The strain along [0001] under uniaxial stress at which the band gap of InGaZnO4 (R3m) reaches 1.462 eV, within 0.007 eV, is determined from calculations with optB88-vdW in CP2K 2026.2. Structural relaxation was carried out with LDA before the calculations reported here. Runs can be carried out at -4.5, -3, -1.5 and 0 % and at no other settings.

The initial run is performed at 0 % and gives 1.359 eV. A value that was too low was obtained at the extreme setting used first, so that only one side of the range was left to be searched. The calculation with -1.5 % gave 1.410 eV. The last two runs define a straight line that meets the target near -3.0 %. The closest setting that can be used is -3 %, which gives 1.457 eV. The target value, 1.462 eV, is thus reached within the tolerance, and the search was stopped.